Among 13 crystals of three elements, we seek one whose minimum direct gap equals 0.56 eV within 0.10 eV, evaluating the candidates one after another with LDA in PySCF. The calculations start from structures that had already been relaxed with PBE.

The mean atomic mass is already known for every candidate and is listed in the table below.

```
candidate                  mean atomic mass (u)
SrTiO3 (cubic perovskite)                    37
BaZrO3 (cubic perovskite)                    55
AlAgSe2 (I-42d)                              73
LaAlO3 (P6_3/mmc)                            43
ZnCd3Te4 (P-43m)                            114
Si7GeC8 (P3m1)                               23
HfGeO4 (P-4m2)                               53
RbIO3 (R3m)                                  52
Al2GaSb3 (P3m1)                              81
Al2InP3 (P3m1)                               44
HfPbO3 (cubic perovskite)                    87
ZnCdSe2 (P-4m2)                              84
BaLiBi (P-62m)                              118
```

The choice of candidates was guided by earlier results for crystals of three elements, in which a higher mean atomic mass mostly came with a smaller minimum direct gap.

We begin with BaZrO3, which gives 3.22 eV.

With the result too high, the search moves to BaLiBi, whose mean atomic mass of 118 u is higher, and obtains 0.57 eV.

This is the crystal that was sought, and the search ends here.